**Pressure and the mean nearest-neighbour distance of ThB12 (Fm-3m)**

Calculations with vdW-DF-cx in VASP were run to find the pressure that brings the mean nearest-neighbour distance of ThB12 (Fm-3m) to 1.8011 Å, within 0.0010 Å. For this search, the permitted settings are 0, 2.5, 5 and 10 GPa and no others.

The search begins at 0 GPa, which gives 1.8262 Å. So far the value is too high. Since pressure usually brings the atoms closer together, the next setting lies on the side that corrects this, and 5 GPa gives 1.8131 Å. From a linear estimate through the last two runs, the target lies at about 9.6 GPa. The closest setting, 10 GPa, gives 1.8011 Å. The target of 1.8011 Å is met within the tolerance, and no further runs are needed.